A crystal with a band gap of 2.81 eV, within a tolerance of 0.08 eV, is sought among 15 crystals that contain copper. Calculations are performed one crystal at a time, with HSE06 in VASP. Values of formation energy from earlier calculations are given for all candidates in the following table.

| candidate | structure | formation energy (eV/atom) |
|---|---|---|
| GaCuSe2 | R-3m | −0.38 |
| InCuTe2 | I-42d | −0.43 |
| Cu2HgSiS4 | I-42m | −0.51 |
| GaCuS2 | R-3m | −0.50 |
| MgCuAgSiS4 | I-4 | −0.79 |
| MgCu2GeSe4 | I-4 | −0.63 |
| YCu3Bi2O6 | C2/m | −1.43 |
| GaCuS2 | I-42d | −0.72 |
| CuScO2 | R-3m | −2.58 |
| CuSiBiS | R3m | −0.13 |
| CuSiPS | R3m | −0.42 |
| Mg2AlCuTe4 | I-42m | −0.76 |
| Cu2HgSnS4 | I-42m | −0.39 |
| In2CuBiSe2 | I-4m2 | −0.35 |
| ZnCuAgSiS4 | I-4 | −0.62 |

The choice of candidates is guided by earlier results for crystals that contain copper, in which a higher formation energy mostly goes with a smaller band gap.

A first calculation for Cu2HgSnS4 gave a band gap of 0.85 eV.

To bring the value up, the next pick had a lower formation energy. It was YCu3Bi2O6, whose formation energy was −1.43 eV/atom, and the result was 2.86 eV.

The target of 2.81 eV is thereby met within the tolerance, and this crystal is identified as the one sought.